I looked for the biaxial strain in the (001) plane that brings the in-plane stress of ZrHfNb2O8 (P-4m2) to 6.683 GPa, within 1.000 GPa, using SevenNet-0 in SevenNet 0.13.0 and trying one setting after another. The settings open to us are -3, -1.5, +1.5 and +3 %, and no other values can be run.

To begin with I tried -1.5 %, which gave -6.171 GPa. Since the value was too low and more stretching needs more tensile stress, the sensible next step was +3 %. It gave 12.126 GPa.

Drawing a straight line through the last two results puts the target at roughly +1.7 %. The closest setting I could use was +1.5 %, and there the result was 6.107 GPa. Since this lies within the tolerance, the search was complete after three runs.